Locating the biaxial strain in the (100) plane at which Ba2Zn3As2O2 (I4/mmm) reached the desired in-plane stress

We sought the biaxial strain in the (100) plane at which Ba2Zn3As2O2 (I4/mmm) had an in-plane stress of 3.701 GPa, within 0.400 GPa, and answered the question with PBEsol+D3 in SIESTA 5.4.2. No settings other than -3, -1.5, +1.5 and +3 % could be used for the runs.

The value obtained in the first run, at -3 %, was -4.702 GPa. The current result was too low. As more stretching needs more tensile stress, the setting was moved to +1.5 %, where the value came out at 2.011 GPa. The last two runs, joined by a straight line, pointed to about +2.6 %. The next run was therefore made at +3 %, the nearest setting available, and gave 3.744 GPa. It fell within the tolerance, so the search stopped at this point.